Calculations with PBE in VASP show at which strain along [110] under uniaxial stress the mean nearest-neighbour distance of TaNb2Ru9 (P4/mmm) comes to 2.6877 Å, within 0.0030 Å. Only the settings -2.4, -1.6, -0.8 and 0 % are available for runs.

The search begins at -0.8 %, with a result of 2.7300 Å.
The current result is too high. Because stretching a crystal usually moves its atoms apart, the search turned to -2.4 %, which gave 2.6860 Å.
This meets the target of 2.6877 Å within the tolerance. The search ends after two runs.
An interpolation between the runs gives about -2.338 % for exactly 2.6877 Å.